At what strain along [0001] under uniaxial stress does the mean nearest-neighbour distance of Mn3GaFe3Bi (P-6m2) reach 2.5359 Å, within 0.0009 Å? Calculations with PBE in GPAW answer the question. The calculations could be run only at -3, -2, -1 and 0 %.

A first run at 0 % returns 2.5390 Å. The value stands too high at this point. Because stretching a crystal usually moves its atoms apart, the right move is clear. The search goes to -2 %. There it finds 2.5285 Å. The last two runs define a straight line. It hits the target at roughly -0.6 %. At -1 %, the nearest setting, the value is 2.5363 Å. This result is close enough to the target of 2.5359 Å. The search is over after three runs.